## Searching crystals that contain indium for a given density of states near the Fermi level

Among 10 crystals that contain indium, we look for one with a density of states near the Fermi level of 0.290 states/eV per atom ± 0.008 states/eV per atom. Candidates are calculated one by one with rVV10 in the unnamed plane-wave code.

From earlier calculations, the candidates have the following mean nearest-neighbour distances:

```
candidate	structure	mean nearest-neighbour distance (Å)
Ga3InSbN3	P3m1	2.1127
InB3N4	P-6m2	1.7156
In2Ge2S5	P-3m1	2.5836
InGe2SbTe5	P3m1	2.9713
In2GeTe4	R3m	2.9573
In4BiSb3	I4mm	3.0831
In2Ge2Te5	P-3m1	2.9816
In4Te3S3	C2/m	2.7210
AlInTe2Se	R3m	2.8329
AlInSbN	Cm	2.1981
```

Since earlier results for crystals that contain indium mostly pair a larger mean nearest-neighbour distance with a higher density of states near the Fermi level, the search is guided by the mean nearest-neighbour distance.

1. First candidate: In2Ge2S5, with 0.221 states/eV per atom.
2. The value falls short of the target, so the choice moves to a larger mean nearest-neighbour distance. In2GeTe4 (2.9573 Å) gives 0.255 states/eV per atom.
3. The result is below the target. A larger mean nearest-neighbour distance is needed, so In4BiSb3 (3.0831 Å) comes next and gives 0.329 states/eV per atom.
4. The last two results give a linear estimate of about 3.0168 Å for the mean nearest-neighbour distance. Among the rest, In2Ge2Te5 (2.9816 Å) is nearest. It gives 0.277 states/eV per atom.

All four runs are done, and none gives the wanted crystal. By the search rule and the results, its mean nearest-neighbour distance should be between 2.9816 Å and 3.0831 Å, but no untried candidate falls there. The closest result was 0.277 states/eV per atom, for In2Ge2Te5.